**Looking through indium-doped crystals for a given change in volume per atom**

We look for a change in volume per atom of 3.6 %, to within 0.2 %, among 8 indium-doped crystals, calculating the candidates one by one with PBE in VASP. From earlier calculations, the distance to the site's neighbours of each candidate is already known, and the table below lists these values.

```
candidate,crystal structure,defect,mean distance to neighbours (Å)
GaFeO3,R32,"In-doped, cell of 40 atoms",2.17
LiMg2Pt,R-3m,"In-doped, +2% biaxial strain in the (111) plane, cell of 32 atoms",2.90
Li4ZnH3N3,Imm2,"In-doped, cell of 44 atoms",2.24
SnPb3Se4,R-3m,"In-doped, cell of 32 atoms",3.06
SiGe2Sn,P3m1,"In-doped, cell of 36 atoms",2.61
NaAu2,cubic Laves,"In-doped, cell of 24 atoms",2.80
Ge3N4,Fd-3m,"In-doped, cell of 28 atoms",2.09
HfTiSi2C4,P3m1,"In-doped, cell of 32 atoms",2.23
```

For indium-doped crystals, earlier results suggest that the change in volume per atom is mostly smaller where the distance to the site's neighbours is larger. We let this guide the search.

In-doped HfTiSi2C4 goes first, with a change in volume per atom of 3.0 %.

That is too low, so next comes a crystal with a smaller distance to the site's neighbours: In-doped Ge3N4, whose distance to the site's neighbours is 2.09 Å. It gives 3.6 %.

So this is the crystal in question, and no further candidates need to be checked.